The aim is to set the pressure so that ScInN2 (R-3m) reaches a lattice parameter c of 15.57 Å, to within 0.01 Å. Calculations with PBEsol in SIESTA are used for this. We can only run the calculations at 0, 2, 4, 6 and 8 GPa.

A first calculation at 4 GPa gives 15.51 Å.

The result so far is too low. Physics gives a guide here: pressure usually shortens the lattice parameters. Following it, we choose 2 GPa and obtain 15.57 Å.

That lies within the tolerance. The search is complete after two runs.